The goal was to find, among 9 crystals that contain silicon, a crystal with a band gap of 3.380 eV, give or take 0.100 eV. Candidates were calculated one by one with revPBE in GPAW. The calculations started from structures that had already been relaxed with r2SCAN. For each candidate, the mean atomic mass was known beforehand:

```
candidate	structure	mean atomic mass (u)
ZrSiC2	P3m1	35.83
K2PtSi2	P-3m1	65.89
Ti2SiGe3	C2	56.95
MoSiGe	Fdd2	65.55
Si3GeO8	C2/m	23.74
Si3SnO8	Fmm2	27.58
TiSiO4	Pmma	23.32
Pd6Si2Ge	P-6	85.26
SnSiO4	Pmma	35.13
```

The choice of candidates drew on a pattern seen earlier in crystals that contain silicon: where the mean atomic mass was higher, the band gap was mostly smaller.

The first candidate was Ti2SiGe3, with a band gap of 0.000 eV. That was too low, so the next candidate had a lower mean atomic mass: TiSiO4, with 23.32 u. It gave 3.399 eV. This crystal met the target, and the search ended there.